The exercise asked at which pressure the lattice parameter a of Rh (fcc) reached 3.70 Å, within 0.01 Å. Calculations with PET-OMAD-S in UPET 0.3.1 were used to answer it. Calculations were limited to the settings 0, 5, 10, 15 and 20 GPa.

Starting at 0 GPa, we found 3.78 Å. Given a value that was too high, and given that pressure usually shortens the lattice parameters, the search moved to 5 GPa. The calculation returned 3.75 Å. A straight line through the last two runs reached the target at about 13.3 GPa. The nearest available setting was 15 GPa, which gave 3.72 Å. Treating the last two results as lying on a straight line gave an estimate of about 21.7 GPa, so the next run was made at 20 GPa, yielding 3.70 Å. At 20 GPa, the value of 3.70 Å met the target, and four runs had been needed in all.